The task in this exercise is to find the share of Se replaced by S that brings the density of SbSeI (Pnma) to 5.37 g/cm³, to within 0.02 g/cm³, using SevenNet-0+D3(BJ) as implemented in SevenNet 0.13.0. Calculations are available only at the following settings: 0, 25, 50, 75 and 100 %.

Starting at 50 %, the calculation yields 5.59 g/cm³. So far the value is above the target. A second point at 75 % gives 5.48 g/cm³. That step went the right way but not far enough, so the next run is at 100 %, further on. It gives 5.37 g/cm³. So 100 % is the answer, giving 5.37 g/cm³.